## Search over pressure for a set minimum direct gap in Zn2PI (R3m)

For Zn2PI (R3m), the question is which pressure gives a minimum direct gap of 1.864 eV, to within 0.004 eV. It is answered with HSE06@PBE calculations in GPAW. All structures were relaxed with PBEsol before these calculations. Only the following settings can be calculated: 0, 0.5, 1 and 1.5 GPa.

First run: 1.894 eV at 1.5 GPa. Too high at the first, end-of-range setting. That leaves settings on one side only. The next, 1 GPa, gives 1.866 eV. That meets the target of 1.864 eV within the tolerance, and the search stops after two runs.